Among arsenic-doped crystals: finding a crystal with a given substitution energy

Among 12 arsenic-doped crystals, we looked for one with a substitution energy of 1.378 eV, within 0.200 eV. The substitution energy was calculated with HSE06 in the unnamed plane-wave code, candidate by candidate. Earlier calculations gave the change in volume per atom of each candidate. The table lists them.

| candidate | crystal structure | defect | change in volume (%) |
|---|---|---|---|
| AgBC4N4 | P-43m | As-doped, cell of 40 atoms | 3.11 |
| KZn2BBr2O3 | R32 | As-doped, cell of 36 atoms | 0.54 |
| Cu2HgSiTe4 | I-42m | As-doped, cell of 32 atoms | −1.61 |
| HfNi2Si2 | I4/mmm | As-doped, cell of 45 atoms | 0.44 |
| Mg2GaCuSe4 | I-42m | As-doped, cell of 40 atoms | 0.24 |
| IrO2 | P4_2/mnm | As-doped, cell of 24 atoms | 5.69 |
| Mg2Zn2HgSe5 | I-4m2 | As-doped, cell of 50 atoms | 0.30 |
| ScInSe2 | R3m | As-doped, cell of 52 atoms | 0.09 |
| Pt2Bi2O7 | Fd-3m | As-doped, cell of 44 atoms | 0.03 |
| CaAu2Ge2 | I4/mmm | As-doped, cell of 25 atoms | 0.29 |
| IrGe4 | P3_121 | As-doped, cell of 30 atoms | −0.13 |
| Ba5Ga5Sn | P-6m2 | As-doped, cell of 44 atoms | −1.15 |

We relied on a trend seen in arsenic-doped crystals. Where the change in volume per atom was larger, the substitution energy was mostly higher too. The next candidate was picked on that basis. The search began with As-doped Mg2GaCuSe4, which gave 2.239 eV. Too high. The next candidate needed a smaller change in volume per atom. As-doped IrGe4 had −0.13 % and gave −0.234 eV. The result was below the target. We chose As-doped ScInSe2, whose change in volume per atom was larger at 0.09 %. It gave 1.790 eV. Above the target. A crystal with a smaller change in volume per atom was needed. We took As-doped Pt2Bi2O7 (0.03 %), which gave 0.250 eV. The search ended without a match. The results so far and the search rule put the wanted change in volume per atom between 0.03 % and 0.09 %. No untried candidate lay in that range. The closest result was that of As-doped ScInSe2, at 1.790 eV.